**The biaxial strain in the (0001) plane at which MgZn4O5 (R3m) reaches a target band gap**

The question here is which biaxial strain in the (0001) plane sets the band gap of MgZn4O5 (R3m) to 0.78 eV, within 0.01 eV, and we answer it with LDA calculations in CP2K. The crystal structures come from an earlier relaxation with PBE. The available settings are 0, +1.5, +3 and +4.5 %, and no others.

We start at 0 % and obtain 0.80 eV. A first result above the target at the outermost setting leaves only one direction open. The search therefore turns to +3 % and finds 0.72 eV. Since the results at 0 % and +3 % bracket the target, the next run is at +1.5 %, between the two. It gives 0.78 eV. With this value inside the tolerance, no further run is needed.